The question was at which biaxial strain in the (001) plane the band gap of WMoO6 (Amm2) would reach 1.531 eV, within 0.020 eV. Calculations with LDA in Quantum ESPRESSO were used to answer it. The atomic positions and cells had been relaxed with PBEsol before the present calculations were made. No settings other than -1.6, -0.8, 0, +0.8 and +1.6 % could be used for the runs.

At +1.6 %, the first calculation yielded 1.116 eV.
The opening run sat at the limit of the available settings and fell short of the target. With every remaining setting lying on one side, +0.8 % followed and gave 1.204 eV.
By a linear estimate through the last two points, the target lay at about -2.17 %. At -1.6 %, the nearest setting that could be used, the result was 1.526 eV.
Since the value was within the tolerance, the search concluded, having required three runs in all.